## Finding a wanted work function among films with (11-20) faces that contain oxygen

The task is to identify, from 9 films with (11-20) faces that contain oxygen, a crystal whose work function equals 3.5 eV within 0.1 eV. I proceed candidate by candidate, calculating the work function with PBEsol in GPAW.

I begin with the mean nearest-neighbour distance of the candidates, known from earlier calculations and given in the table below.

```
candidate       crystal structure                    film  mean nearest-neighbour distance (Å)
Ti2CoO3(11-20)                  –  8 Å, Co at the surface                                2.048
Ti2SnO3(11-20)                  –  8 Å, Sn at the surface                                2.097
AlInCO(11-20)                P3m1                   8.5 Å                                1.940
CuRhO2(11-20)                R-3m                   4.6 Å                                1.855
TiO(11-20)                      –  8 Å, Ti at the surface                                2.068
WO3(11-20)                 P6/mmm                   4.9 Å                                1.811
Ti2CO(11-20)                 R-3m                   7.5 Å                                2.039
NaCoO2(11-20)                R-3m                   7.2 Å                                1.977
MnZnO2(11-20)               P-6m2                   3.6 Å                                1.957
```

For films with (11-20) faces that contain oxygen, previous results indicate that the work function is mostly smaller when the mean nearest-neighbour distance is larger. This tells me which candidate to take next. I began with NaCoO2(11-20), for which the work function comes out as 3.3 eV. The result is below the target. Moving to a smaller mean nearest-neighbour distance, I took MnZnO2(11-20), at 1.957 Å, which gives 3.5 eV. I stop here, since this crystal meets the target of 3.5 eV.